## Co3S4 (Fd-3m): volume per atom against biaxial strain in the (001) plane

We seek the biaxial strain in the (001) plane at which Co3S4 (Fd-3m) has a volume per atom of 14.504 Å³, to within 0.010 Å³. The volume per atom is calculated with PBE using GPAW 26.7.0. Consider only 0, +0.5, +1 and +1.5 %, since runs at any other setting are not possible here.

The run at 0 % returns 14.399 Å³. The value so far is too low. Since stretching a crystal usually gives it more volume, the next setting is +0.5 %. It gives 14.469 Å³. The change was in the right direction but insufficient. Continuing to +1.5 % gives 14.602 Å³. We next take +1 %, between +0.5 % and +1.5 %, whose results enclose the target. It gives 14.536 Å³. The settings +0.5 % and +1 % are neighbours, and the target 14.504 Å³ lies between their results, but neither result is within the tolerance. The closer of the two is +1 %, with 14.536 Å³. Linear interpolation between the two results reaches the target at about +0.76 %.